### Crystals of space group Pmmm: selection by formation energy

Using PBEsol in SIESTA, the formation energy is calculated for candidates from a set of 12 crystals of space group Pmmm, one after another, until one reaches -0.218 eV/atom within 0.030 eV/atom.

From earlier calculations, the mean nearest-neighbour distance is known for every candidate. The values are shown below.

```
candidate   mean nearest-neighbour distance (Å)
GaIn3P4                                    2.72
SrCaMn2O5                                  2.04
NiCuPdSn                                   2.66
Al4CoNi2Rh                                 2.49
CaZn2BiSb                                  2.71
CoNiPdPt                                   2.60
Ni3Au                                      2.46
Ti3TaSi4                                   2.59
HfTiSiGe                                   2.67
Ru3Mo                                      2.67
ZrMo7Si8                                   2.52
V4Si3Ge                                    2.47
```

In earlier results for crystals of space group Pmmm, those with a larger mean nearest-neighbour distance mostly had a higher formation energy. The search relies on this trend when choosing candidates.

The calculation for CaZn2BiSb, the first candidate, gives 0.069 eV/atom. Since the result is above the target, a crystal with a smaller mean nearest-neighbour distance is chosen next. This is NiCuPdSn, whose mean nearest-neighbour distance is 2.66 Å, and its result is -0.209 eV/atom. That result is within the tolerance, so this is the crystal that was sought.